For NiSe (P4_2/mmc), find the strain along [001] under uniaxial stress that gives a uniaxial stress of −4.038 GPa, within 0.400 GPa. Method PBEsol, program SIESTA. Only -3, -1.5, +1.5 and +3 % are available as settings.

At +3 % the result is 3.817 GPa. More stretching needs more tensile stress. With the value too high, this points to −1.5 %, which gives −2.243 GPa.

A straight line through the last two results points to about −2.8 %. −3 % is the nearest setting and gives −3.972 GPa. This is within tolerance, and the search ends after three runs.